To identify which of 9 crystals that contain gallium has an effective electron mass of 0.18 mₑ, within 0.01 mₑ, candidates are calculated singly with RPBE in GPAW. All structures were relaxed with PBE before these calculations. The minimum direct gap of each candidate is known from earlier calculations and is listed below.

| candidate | structure | minimum direct gap (eV) |
|---|---|---|
| YAl2GaN4 | Cmmm | 2.068 |
| GaCuPCl | R3m | 1.466 |
| AlGa3O6 | Cm | 2.595 |
| Ga3As2P | P3m1 | 0.684 |
| Ga5AsP4 | Imm2 | 1.390 |
| Sc2GaN3 | Immm | 1.799 |
| Al3GaS6 | R3 | 2.167 |
| AlGaInP3 | Cm | 1.611 |
| Ga3InO6 | Cm | 1.444 |

The choice of candidates follows a trend seen in earlier results for crystals that contain gallium, where a larger minimum direct gap mostly goes with a larger effective electron mass.

Candidate 1 is Sc2GaN3, and the result is 0.39 mₑ.

This is above the target, so the next candidate has a smaller minimum direct gap: Ga3InO6, with a minimum direct gap of 1.444 eV. It gives 0.19 mₑ.

The result agrees with the target of 0.18 mₑ within the tolerance. The search ends with this crystal.